**How the formation energy of Si2N2O (Cmc2_1) depends on share of Si replaced by Ge**

The target is a formation energy of -0.65 eV/atom for Si2N2O (Cmc2_1), within 0.06 eV/atom. I varied the share of Si replaced by Ge and calculated each setting with PBEsol in SIESTA 5.4.2. At the moment the only settings I can compute are 0, 25, 50, 75 and 100 %.

The first run, at 50 %, gives -1.20 eV/atom. The result falls short of the target. One run can't tell me which way to move, so I tried 100 % as well. It came out at -0.62 eV/atom.

This one is within the tolerance. The search is finished. For exactly -0.65 eV/atom, interpolation between the runs gives about 97.4 %.